Setting the mean nearest-neighbour distance of LaZn2PC (P4mm) by share of P replaced by As

For LaZn2PC (P4mm), we look for the share of P replaced by As that brings the mean nearest-neighbour distance to 2.343 Å, to within 0.002 Å, using MACE-MPA-0 calculations in MACE. Runs can be done only at 0, 25, 50, 75 and 100 %, and at no other settings.

At 75 %, the first result is 2.331 Å. This is too low, and the right direction is not yet known. At 50 %, the second run gives 2.325 Å. That moved away from the target. Turning to the other side, the run at 100 % gives 2.342 Å. The run at 100 % gives 2.342 Å and meets the target. The search took three runs in total.